Finding the biaxial strain in the (010) plane that gives YInN2 (Cm) the minimum direct gap we want

We run CP2K 2026.2 with LDA on YInN2 (Cm) and change the biaxial strain in the (010) plane until the minimum direct gap lands on 0.85 eV, within 0.02 eV. We don't relax the structures in these runs. That step uses PBEsol, a different method, and happens first. Here the calculations cover 0, +1.2, +2.4 and +3.6 % and no other settings.

At 0 %, our first calculation gives 1.31 eV.
Starting at an end of the range, we get a value that is too high. That leaves one direction to search in. +2.4 % comes next and gives 1.02 eV.
If we draw a straight line through the last two points, it reaches the target near +3.8 %. We run the closest available setting, +3.6 %, and get 0.86 eV.
This one lands close enough to 0.85 eV, inside the tolerance, and the search ends.